For Si2GeN4 (Pm), the pressure is changed until the minimum direct gap comes to 4.076 eV, within 0.005 eV. Method: LDA. Program: CP2K. Geometries were not relaxed here. They were taken from a relaxation with PBEsol. Runs are available only at 0, 1.5, 3, 4.5 and 6 GPa.

First run: 0 GPa, giving 4.042 eV. First run: extreme setting, value too low. Remaining settings lie on one side. Run at 1.5 GPa gives 4.077 eV. This meets the target of 4.076 eV. No further runs.